The task is to identify which of 8 crystals of three elements reaches an effective hole mass of 3.73 mₑ within 0.04 mₑ. Calculations with r2SCAN+D3(BJ)-ATM in the unnamed code treat one candidate at a time. The structures were taken from an earlier relaxation with r2SCAN.

For each candidate, the minimum direct gap is known from earlier calculations and is given below.

| candidate | minimum direct gap (eV) |
|---|---|
| Zn5Cd2S7 (R3m) | 1.964 |
| Zr4HfO10 (R-3m) | 4.238 |
| Zn5Cd2Te7 (R3m) | 1.353 |
| AlGa4As5 (R3m) | 1.128 |
| HfTiO4 (Pmc2_1) | 3.518 |
| Zn5Cd2Se7 (R3m) | 1.321 |
| Ca4GeN4 (P2_1/c) | 1.840 |
| Al2In3P5 (R3m) | 1.683 |

For crystals of three elements, earlier results indicate that the minimum direct gap and the effective hole mass mostly rise together: a larger minimum direct gap tends to accompany a larger effective hole mass. The choice of candidates follows this.

The first candidate is Ca4GeN4, with an effective hole mass of 1.22 mₑ. The result lies below the target. The search therefore moves to HfTiO4, whose minimum direct gap is larger at 3.518 eV, and obtains 3.74 mₑ. This is the crystal that was looked for, and the search ends.